### Crystals that contain germanium selected by their effective hole mass

Among 9 crystals that contain germanium, we search for one whose effective hole mass equals 0.782 mₑ to within 0.100 mₑ. Each candidate is calculated in turn with PBE in GPAW.

Earlier calculations provide the band gap for all of the candidates, summarised in the table that follows.

| candidate | band gap (eV) |
|---|---|
| Ge2PbTe3 (P-3m1) | 0.512 |
| InCuGeS4 (I-4) | 1.092 |
| Hf2SiGeO8 (P-1) | 2.661 |
| GeSn3O8 (Pmmm) | 0.467 |
| Si4GeSnO12 (C2) | 3.671 |
| HfSi2GeO8 (R3m) | 3.842 |
| Al4GeO8 (C2/m) | 3.712 |
| Si2Ge (P-3m1) | 0.570 |
| Mg4SiGe3N8 (P1) | 2.960 |

Earlier results give a useful pointer here: among crystals that contain germanium, those with a larger band gap tend, in most cases, to have a larger effective hole mass as well. The first candidate is Ge2PbTe3, and its effective hole mass comes out as 0.078 mₑ. Since the value is too low, we move to a crystal with a larger band gap, namely Si2Ge at 0.570 eV. Its result is 0.164 mₑ. This is too low, so a crystal with a larger band gap is chosen next: InCuGeS4, with a band gap of 1.092 eV. It gives 0.513 mₑ. Being below the target, this result leads us to Hf2SiGeO8, which has a larger band gap of 2.661 eV. The calculation returns 2.077 mₑ. After four runs, the search closes without finding the crystal it was looking for. Judging from the results and the guiding rule, that crystal should have a band gap somewhere between 1.092 eV and 2.661 eV, yet no remaining candidate lies in this interval. The nearest value obtained was 0.513 mₑ, for InCuGeS4.